# Status of the search among crystals of three elements for a wanted maximum zone-centre phonon frequency without LO shift

Among 13 crystals of three elements, I am looking for one with a maximum zone-centre phonon frequency without LO shift of 627.61 cm⁻¹, within 20.00 cm⁻¹. I calculate the maximum zone-centre phonon frequency without LO shift one candidate at a time with PBE in GPAW. Here are the known values of the mean nearest-neighbour distance for the candidates, taken from earlier calculations.

\begin{tabular}{lr}
\hline
candidate & mean nearest-neighbour distance (Å) \\
\hline
LiPSe2 (C2/m) & 2.4088 \\
RuWGe2 (Heusler) & 2.6787 \\
LiFeN (P6\_3mc) & 1.9459 \\
AlGa2As3 (I-4m2) & 2.4898 \\
Li2MgHg (Heusler) & 2.8687 \\
LuTaS2 (P-6m2) & 2.5444 \\
TaNbP2 (P-6m2) & 2.5433 \\
RbCuTe (P4/nmm) & 3.0256 \\
InBN2 (R-3m) & 2.0047 \\
Si2Ge3Pb (I-4m2) & 2.5048 \\
GeSnSe2 (Cm) & 2.7392 \\
LiGaS2 (I-42d) & 2.3528 \\
InCuTe2 (P-4m2) & 2.6694 \\
\hline
\end{tabular}

Among crystals of three elements, earlier results show that a larger mean nearest-neighbour distance mostly goes with a lower maximum zone-centre phonon frequency without LO shift. I let this guide which candidate to try. First I calculated TaNbP2, and the maximum zone-centre phonon frequency without LO shift is 393.33 cm⁻¹. Since the result is too low, I moved to LiFeN, whose mean nearest-neighbour distance is smaller at 1.9459 Å. The result is 716.64 cm⁻¹. A straight line through the last two results puts the target at a mean nearest-neighbour distance of about 2.1104 Å. Of the remaining candidates, InBN2 comes nearest (2.0047 Å), and it gives 622.65 cm⁻¹. That result, 622.65 cm⁻¹ for InBN2, is close enough to 627.61 cm⁻¹, and the search ends here after three runs.